Goal: the strain along [001] under uniaxial stress at which Sr3Ti2SnO9 (P4/mmm) has a volume per atom of 12.50 Å³, within 0.01 Å³. Calculations with rigid-ion Morse in LAMMPS. Only -2.4, -1.6, -0.8 and 0 % are available as settings.

First run at 0 %: 12.55 Å³.

Value too high. Because stretching a crystal usually gives it more volume, the search moves to -0.8 %. Result: 12.51 Å³.

That meets the target of 12.50 Å³ within tolerance after two runs. Search complete.